### Search over biaxial strain in the (001) plane for a target density of Ta2AsP (Imm2)

At which biaxial strain in the (001) plane does the density of Ta2AsP (Imm2) reach 11.72 g/cm³, within 0.01 g/cm³? PBE calculations in CP2K answer this. Only -2.25, -1.5, -0.75 and 0 % are available as settings for the runs.

At 0 %, the first result is 11.63 g/cm³. So far the result is too low, and stretching a crystal usually lowers its density. The search therefore moves to -0.75 % and obtains 11.72 g/cm³. The result is close enough to 11.72 g/cm³, and the search ends here.